This section looks for the biaxial strain in the (11-20) plane at which the minimum direct gap of AlGa2As2P (P3m1) is 0.936 eV, within 0.020 eV. All runs use AM05 in VASP. r2SCAN was used beforehand to relax the crystal structures. The accessible settings are limited to -1.5, -0.75, 0, +0.75 and +1.5 %, and no intermediate values can be run.

The search starts at 0 %, which gives 1.059 eV.

To find the direction, a second run is made at -1.5 %, because the first value is too high. The result is 1.110 eV.

The last step went the wrong way, so the next run is at +0.75 %, on the other side. It gives 0.934 eV.

The search is complete, since this value is within the tolerance.

An interpolation between the runs places exactly 0.936 eV at about +0.738 %.

All runs described above are listed below in the order in which they were made.

| strain (%) | minimum direct gap (eV) |
|---|---|
| 0 | 1.059 |
| -1.5 | 1.110 |
| 0.75 | 0.934 |